I wanted the share of Na replaced by Li at which Na3Ag2F5 (Immm) has a volume per atom of 12.768 Å³, to within 0.100 Å³. To find it, I ran vdW-DF in SIESTA 5.4.2. The only settings available for runs are 0, 33.3, 66.7 and 100 %.

The first run, at 0 %, gives 15.054 Å³. Since the starting setting was already an extreme one and the result was too high, I could only move in one direction. The next run, with 66.7 %, gives 13.559 Å³. I kept going the same way, to 100 %, and got 12.751 Å³. This meets the target of 12.768 Å³ within the tolerance, and I stopped after three runs.